The workflow varies the pressure for B2AsN (P-4m2). It stops when the calculated lattice parameter c is within 0.002 Å of 4.246 Å. All runs use SG4 in VASP. The available settings are limited to 0, 2, 4 and 8 GPa.

The first run is at 0 GPa. It gives 4.267 Å.

The value so far is too high. Since pressure usually shortens the lattice parameters, the next setting is taken from the side this points to. That setting is 4 GPa. It gives 4.245 Å.

This meets the tolerance. The workflow ends the search.